Candidate by candidate, r2SCAN calculations in VASP 6.6.1 test 12 crystals of space group Amm2 for a formation energy within 0.1000 eV/atom of -0.8600 eV/atom. The table below shows the mean nearest-neighbour distance of every candidate, taken from earlier calculations.

```
candidate   mean nearest-neighbour distance (Å)
Sc2TiFeO6                                  1.88
Sc4ZrHfO10                                 2.04
Ba2NbBiO6                                  2.14
KScSn2O6                                   2.09
CaLaAuSi3                                  2.64
Pd4Si3Ge2                                  2.47
Al4Ag3                                     2.69
CdAu2GeTe4                                 2.70
LuHfAlO5                                   1.98
ZrNbZn2                                    2.64
ZrHf3Al12                                  2.81
ZrNbAu2                                    2.85
```

Among crystals of space group Amm2, a larger mean nearest-neighbour distance mostly goes with a higher formation energy, according to earlier results. The search uses this to pick its next candidate. We begin with CdAu2GeTe4, which gives -0.1102 eV/atom. To bring the value down, we try Pd4Si3Ge2, with a mean nearest-neighbour distance of 2.47 Å, which is smaller. It returns -0.1292 eV/atom. Too high. We turn to Ba2NbBiO6, whose mean nearest-neighbour distance is smaller at 2.14 Å, and obtain -2.6501 eV/atom. The search rule and the data collected over three runs agree on where to look: a mean nearest-neighbour distance between 2.14 Å and 2.47 Å. The list of untried candidates, however, holds nothing in that interval, and the search ends there. Of all the crystals tested, Pd4Si3Ge2 comes closest, with -0.1292 eV/atom.